The target was a Fermi velocity of 4.498 ×10⁵ m/s, within 0.040 ×10⁵ m/s, among 10 crystals of space group Pmmm that contain nickel. Each candidate was calculated separately with r2SCAN in Quantum ESPRESSO 7.5. The geometries used here came from an earlier relaxation with PBEsol. Each candidate was listed with its mean atomic mass, which was known beforehand.

```
candidate  mean atomic mass (u)
FeCoNiPt                   92.1
FeNiPdPt                  104.0
MnCoNi2                    57.8
FeNiPt2                   126.2
NbCoNiRu                   77.9
NbCoNiIr                  100.7
NiRu3                      90.5
Fe2NiPt                    91.4
FeCoNiPd                   70.0
NiPdPtRu                  115.3
```

The choice of candidates followed earlier results for crystals of space group Pmmm that contain nickel, in which a higher mean atomic mass mostly came with a lower Fermi velocity.

NiRu3 was calculated first and gave 3.938 ×10⁵ m/s.

This was too low, so a crystal with a lower mean atomic mass came next: FeCoNiPd, with 70.0 u. It gave 4.202 ×10⁵ m/s.

Since the value was below the target, the search moved to a lower mean atomic mass with MnCoNi2, at 57.8 u, which gave 4.497 ×10⁵ m/s.

This was the crystal that had been looked for, and the search ended.